The change in volume per atom of 12 yttrium-doped crystals that contain oxygen is to be calculated with PET-OMat-S in UPET, one candidate at a time, until one meets −2.13 % within 0.20 %.

The candidates and their distances to the site's neighbours, known from earlier calculations, are listed below.

| candidate | crystal structure | defect | mean distance to neighbours (Å) |
|---|---|---|---|
| ZrO2 | P4_2/nmc | Y-doped, cell of 24 atoms | 2.281 |
| Zr2HfTiO8 | C222 | Y-doped, cell of 36 atoms | 2.219 |
| LaB3O6 | C2/c | Y-doped, cell of 40 atoms | 2.570 |
| Gd2O3 | Ia-3 | Y-doped, cell of 40 atoms | 2.307 |
| VO2 | P4_2/mnm | Y-doped, cell of 24 atoms | 2.200 |
| BaTiO3 | Amm2 | Y-doped, cell of 40 atoms | 2.803 |
| Zr4HfO10 | I4/m | Y-doped, cell of 60 atoms | 2.313 |
| Ba2ZnTeO6 | Fm-3m | Y-doped, cell of 30 atoms | 2.793 |
| La2SO2 | P-3m1 | Y-doped, cell of 30 atoms | 2.301 |
| SrGe2PbO6 | P4/mmm | Y-doped, cell of 40 atoms | 2.640 |
| Sc2O3 | C2/m | Y-doped, cell of 45 atoms | 2.271 |
| GdBi2IO4 | P4/mmm | Y-doped, cell of 32 atoms | 2.408 |

For yttrium-doped crystals that contain oxygen, earlier results indicate that the change in volume per atom is mostly smaller where the distance to the site's neighbours is larger, and the search made use of this.

The first calculation, for Y-doped VO2, yields 5.10 %. Since the result lies above the target, we turn to a crystal with a larger distance to the site's neighbours, namely Y-doped BaTiO3 (2.803 Å), which yields −2.09 %. Since this result lies within the tolerance, the crystal is the one sought, and no further candidates were needed.